**Finding a target effective electron mass among crystals that contain sulfur**

This section looks for an effective electron mass of 0.09 mₑ, within 0.02 mₑ, among 9 crystals that contain sulfur. We compute the effective electron mass of each candidate separately, with r2SCAN+rVV10 in VASP 6.6.1. A separate relaxation with HSE06+D3 gave the crystal structures used here.

Earlier calculations give the minimum direct gap of each candidate. The table lists these values.

| candidate | minimum direct gap (eV) |
|---|---|
| WS2 (P6_3/mmc) | 1.992 |
| As2Te2S (R-3m) | 0.803 |
| CS14 (R-3m) | 2.931 |
| MoS2 (R3m) | 1.924 |
| SnS2 (P2_1/c) | 2.373 |
| Sb2S3 (Pnma) | 1.592 |
| SiS2 (P2_1/c) | 3.782 |
| P2Te2S (R-3m) | 0.786 |
| H3C4S2NO (P-1) | 1.460 |

The choice follows a trend seen in earlier results for crystals that contain sulfur. Those with a larger minimum direct gap mostly have a larger effective electron mass.

The first candidate is WS2. Its effective electron mass comes out at 0.53 mₑ. This is too high. So a crystal with a smaller minimum direct gap is next: As2Te2S, with a minimum direct gap of 0.803 eV. It gives 0.11 mₑ. This crystal meets the target of 0.09 mₑ. No more candidates need testing.